To find which of 13 point defects in crystals that contain arsenic has a change in volume per atom of -1.206 %, within 0.100 %, we run PBE calculations in GPAW on one candidate at a time.

The table below lists the distance to the site's neighbours of every candidate, taken from earlier calculations.

| candidate | crystal structure | defect | mean distance to neighbours (Å) |
|---|---|---|---|
| AlGa3Sb3As | P3m1 | 8.33% Se | 2.6613 |
| NiAsSe | P2_13 | Ge-doped, cell of 24 atoms | 2.4616 |
| GaInBiAs | Pmm2 | 25% Sn | 2.8505 |
| Al3Ga2SbAs4 | R3m | Cd-doped, cell of 30 atoms | 2.6304 |
| InAs | zinc blende | 6.25% Mg | 2.6237 |
| CsCu4As3 | P4/mmm | Sn-doped, cell of 32 atoms | 2.7324 |
| Zr2As3P | Pm | 25% Hf | 2.8236 |
| Al2GaSb2As | P3m1 | Te-doped, cell of 24 atoms | 2.7626 |
| NaSn2As2 | R-3m | Ge-doped, cell of 35 atoms | 2.7226 |
| Al3Ga4As7 | Cm | Be-doped, cell of 28 atoms | 2.3020 |
| GaAl3As4 | P-4m2 | Ni-doped, cell of 32 atoms | 2.3530 |
| AlInAsP | Pmm2 | 12.5% S, −1.5% biaxial strain in the (001) plane | 2.5655 |
| AlAs | zinc blende | 3.7% Zn | 2.4765 |

We can use a trend from earlier results: in point defects in crystals that contain arsenic, a larger distance to the site's neighbours usually comes with a larger change in volume per atom.

1. First comes GaInBiAs with 25% Sn: 1.515 %.
2. This lies above the target. A crystal with a smaller distance to the site's neighbours comes next, namely Ge-doped NiAsSe (2.4616 Å), and the result is -0.245 %.
3. To come down, we choose Be-doped Al3Ga4As7, whose distance to the site's neighbours is smaller, at 2.3020 Å. Its result is -2.051 %.
4. Fitting a straight line to the last two points suggests a distance to the site's neighbours of about 2.3767 Å. The candidate closest to that is Ni-doped GaAl3As4 (2.3530 Å): -1.173 %.

That is close enough to the target of -1.206 %, so this crystal is the answer.